For PbSeO3 (P2_1/m), a strain normal to the plane of -1.1 % is targeted, with a tolerance of 0.1 %. The biaxial strain in the (001) plane is varied, and each setting is calculated with rVV10 in the unnamed plane-wave code. The available runs cover the settings -1.6, -0.8, +0.8 and +1.6 %. No other setting can be run.

At -1.6 %, the result is 1.2 %. It is known that a crystal that is stretched in a plane usually gets thinner across it. With the current value too high, this fixes the side on which the next setting lies. The run at +0.8 % gave -0.5 %. The last two runs suggest, by a linear estimate, a setting of about +1.65 %. The closest available one is +1.6 %. It gives -1.1 %. This value is within the tolerance. The search ends after three runs.